**The band gap across crystals that contain zinc and how to locate a target value**

The task is to find, among 13 crystals that contain zinc, one whose band gap is 1.22 eV to within 0.08 eV. Each candidate is calculated in turn with rSCAN in GPAW. The following table gives the mean nearest-neighbour distance for each candidate, as obtained in earlier calculations.

```
candidate           mean nearest-neighbour distance (Å)
ZnAl (Fd-3m)                                     2.7440
YZn (CsCl type)                                  3.0836
ZnO (wurtzite)                                   1.9680
ScZnGe (P-62m)                                   2.6265
MgZn2Pb3Te6 (P3m1)                               2.8473
MgZn2O3 (P6_3mc)                                 1.9680
ZnCu (CsCl type)                                 2.5303
HgZnTe2 (P3m1)                                   2.7005
ZnSe (rock salt)                                 2.6555
MgZnS2 (P3m1)                                    2.3598
ZnTe (zinc blende)                               2.6411
ZnHgTeSe (R3m)                                   2.6098
Zn2PI (P3m1)                                     2.4053
```

For crystals that contain zinc, earlier results give a useful rule: the mean nearest-neighbour distance and the band gap mostly move in opposite directions, so a larger mean nearest-neighbour distance points to a smaller band gap. We let this guide the search.

The first candidate is ZnCu, and its band gap comes out as 0.00 eV. The result is below the target, so the next candidate should have a smaller mean nearest-neighbour distance. We take ZnO, whose mean nearest-neighbour distance is 1.9680 Å, and get 1.26 eV. This crystal is the one we were looking for, since its result lies within the tolerance of the target.